Among 9 crystals of space group R-3m that contain molybdenum, the one with a maximum zone-centre phonon frequency without LO shift of 280.5 cm⁻¹, within 20.0 cm⁻¹, is sought. The maximum zone-centre phonon frequency without LO shift is calculated for one candidate at a time, with PET-OMat-S in UPET. Earlier work provides bulk modulus for each candidate, as listed in the following table.

```
candidate   bulk modulus (GPa)
TiMoSi2                    129
In2FeCu4Mo                 125
CrMoC2                     252
TaAlW2Mo4                  230
TaMo3N4                    314
Hf3Mo2N5                   268
VMoC2                      288
Ti3Mo2N5                   294
Zr3Mo2N5                   256
```

The choice is guided by earlier results for crystals of space group R-3m that contain molybdenum. In these, a higher bulk modulus mostly went with a higher maximum zone-centre phonon frequency without LO shift.

For VMoC2, taken first, a maximum zone-centre phonon frequency without LO shift of 672.8 cm⁻¹ is found.

This is too high. So a crystal with a lower bulk modulus is taken next: TiMoSi2, with 129 GPa. It gives 384.0 cm⁻¹.

The value is too high. The next candidate, In2FeCu4Mo, has a lower bulk modulus (125 GPa). For it, 198.7 cm⁻¹ is obtained.

The search ends without a match. From the results so far and the search rule, the wanted crystal should have a bulk modulus between 125 GPa and 129 GPa. No untried candidate falls in this range. The closest result was obtained for In2FeCu4Mo, at 198.7 cm⁻¹.